For TaNbMo3 (R3m), we search for the strain along [1-100] under uniaxial stress at which the mean nearest-neighbour distance equals 2.740 Å within 0.001 Å. All runs use PBE in SIESTA. Only 0, +1.2, +2.4 and +3.6 % are available as settings for the runs.

At 0 %, the first calculation yields 2.757 Å.

We start at the end of the available settings, and the value comes out too high. The remaining settings all lie on one side, so we take +2.4 % next and find 2.740 Å. With this run the target 2.740 Å is met within the tolerance. The search is complete after two runs.